The aim is to find the share of Zr replaced by V at which the mean nearest-neighbour distance of ZrN (rock salt) reaches 2.2463 Å, within 0.0090 Å, using r2SCAN calculations in VASP. We can run the calculations at 0, 25, 50, 75 and 100 %, and at no other settings.

At 25 %, the first result is 2.2632 Å. Since the value is too high and a single run gives no direction, 50 % is tried next, with a result of 2.2187 Å. No available setting gives a result within the tolerance. The target 2.2463 Å falls between the results for 25 % and 50 %, two neighbours, and 25 % comes closest at 2.2632 Å. Interpolating in a straight line gives about 34 %.